# Choice of biaxial strain in the (001) plane for a required in-plane stress in Sb2S3 (C2/m)

Task: find the biaxial strain in the (001) plane at which the in-plane stress of Sb2S3 (C2/m) reaches 2.1 GPa, within 0.2 GPa. Calculations use vdW-DF-C09 in SIESTA. Runs are possible at -3, -1.5, +1.5 and +3 % only.

Run 1 at −3 % gives −2.7 GPa. The value so far is too low. Since more stretching needs more tensile stress, the next setting is +1.5 %. It gives 1.1 GPa. The last two points, joined by a straight line, hit the target near +2.7 %. Next run: +3 %. Result: 2.0 GPa. The result is close enough to 2.1 GPa. The search ends here, after three runs.